## Tuning the strain normal to the plane of ScAl2InO6 (R3) by biaxial strain in the (10-10) plane

For ScAl2InO6 (R3), the biaxial strain in the (10-10) plane is sought at which the strain normal to the plane equals -0.71 % to within 0.10 %. The runs are done with SevenNet-0 in SevenNet 0.13.0. Runs are available only at -2, -1, +1 and +2 %.

At -2 %, the first result is 1.57 %. It is known that a crystal that is stretched in a plane usually gets thinner across it. The value so far being too high, +1 % was chosen next and gave -0.73 %. This lies within the tolerance of the target, so the search ends. By interpolation, the value of exactly -0.71 % corresponds to about +0.97 %.